The aim is to find the biaxial strain in its plane that gives InBiSe3 (single layer) a mean nearest-neighbour distance of 2.806 Å, to within 0.002 Å. Runs with PBE in the unnamed code settle the question. Runs are available only at the following settings: -1.6, -0.8, 0, +0.8 and +1.6 %.

The first calculation is done at 0 % and comes out at 2.821 Å. At this point the value is too high. We know that stretching a crystal usually moves its atoms apart. Following that, the next choice is -1.6 %, and the result is 2.805 Å.

The result lies within the tolerance, and the search is finished. To hit 2.806 Å exactly, interpolation between the runs gives a setting of about -1.500 %.